Using PBE in the unnamed code, candidates among 12 crystals of three elements are calculated one by one until one has a volume per atom within 0.7 Å³ of 14.9 Å³.

For all candidates, the mean atomic mass is given below:

| candidate | structure | mean atomic mass (u) |
|---|---|---|
| Mn2RuN3 | P-6m2 | 42 |
| HfBeP2 | P6/mmm | 62 |
| GeSn2Se3 | Immm | 91 |
| Na3Ti2O | P6/mmm | 30 |
| Be2CdTe3 | I-4m2 | 86 |
| TlPbF3 | cubic perovskite | 94 |
| ZrTaS3 | P4/mmm | 74 |
| SiB5C | P6/mmm | 13 |
| Na4CoSi | F-43m | 30 |
| MgCd2Se3 | P3m1 | 81 |
| Li2ZrP2 | I4/mmm | 33 |
| Mg3Zn2O5 | Immm | 28 |

Among crystals of three elements, a higher mean atomic mass has mostly gone with a larger volume per atom in earlier results, so the search uses this as a guide. Starting with Be2CdTe3, the result is 26.7 Å³. Above the target: a lower mean atomic mass is needed, and Mn2RuN3, at 42 u, gives 14.5 Å³. Match found. The search is complete after two runs.